Calculations with PBE+D3(BJ) in the unnamed code are used to find the share of Te replaced by Se at which BiSbTe3 (R3m) attains a mean nearest-neighbour distance of 3.0620 Å, to within 0.0100 Å. Runs can be carried out at 0, 33.3, 66.7 and 100 %, and at no other setting.

The opening run is made at 33.3 % and gives 2.9915 Å. The value is below the target, but one result cannot show how the setting should change. A second run at 0 % gives 3.0623 Å. The target of 3.0620 Å is thereby met within the tolerance, and the search ends after two runs.